We want the biaxial strain in the (11-20) plane at which In2SbP (P3m1) has a mean nearest-neighbour distance of 2.642 Å, give or take 0.001 Å. To find it we run MACE-MPA-0 calculations with MACE 0.3.16. We're limited here, because the only settings available for a run are -0.5, 0, +0.5 and +1 %.

Our opening run at +1 % yields 2.657 Å. The value so far is too high, and since stretching a crystal usually moves its atoms apart, the next setting to try is 0 %, which gives 2.648 Å. From the last two runs, a straight line suggests about -0.67 %. So -0.5 % is next, being the nearest we have, and it comes out at 2.642 Å. This lands close enough to 2.642 Å, so we are done after three runs.

Below, the runs we just went through are gathered into a single table, kept in the order they were done.

| strain (%) | mean nearest-neighbour distance (Å) |
|---|---|
| 1 | 2.657 |
| 0 | 2.648 |
| -0.5 | 2.642 |